### Share of Hf replaced by Cd as a control on the lattice parameter a of HfN (rock salt)

To determine the share of Hf replaced by Cd that gives HfN (rock salt) a lattice parameter a of 4.516 Å (within 0.001 Å), I performed calculations with PBEsol in the unnamed code. The available data are limited to the settings 0, 3.7, 6.25 and 12.5 %.

The first run, at 12.5 %, gives 4.530 Å. I began at one end of the range of settings, and the result there was too high. All remaining candidates lie on the opposite side, so the second run uses 3.7 %. It gives 4.509 Å. The straight line through the previous two results meets the target near 6.6 %. I chose 6.25 % as the closest setting and obtained 4.516 Å. That is close enough to 4.516 Å, and the search is complete.